# Protocol: the biaxial strain in the (0001) plane needed for a target density of TaNbIn2Fe4 (R-3m)

Using VASP 6.6.1 with PBE, I determine at which biaxial strain in the (0001) plane the density of TaNbIn2Fe4 (R-3m) is 10.340 g/cm³, to within 0.020 g/cm³. I can run the calculations only at the following settings: -1.2, 0, +1.2 and +2.4 %.

The first run, at 0 %, gives 10.501 g/cm³. The last run left the value too high. Given that stretching a crystal usually lowers its density, the next setting should be +2.4 %. With it I get 10.174 g/cm³. The linear estimate from the last two runs is about +1.2 %. The closest setting is +1.2 %. It gives 10.339 g/cm³. This is within the tolerance, so I stop here.

The following table records each of the runs above, in the order in which they were made.

| strain (%) | density (g/cm³) |
|---|---|
| 0 | 10.501 |
| 2.4 | 10.174 |
| 1.2 | 10.339 |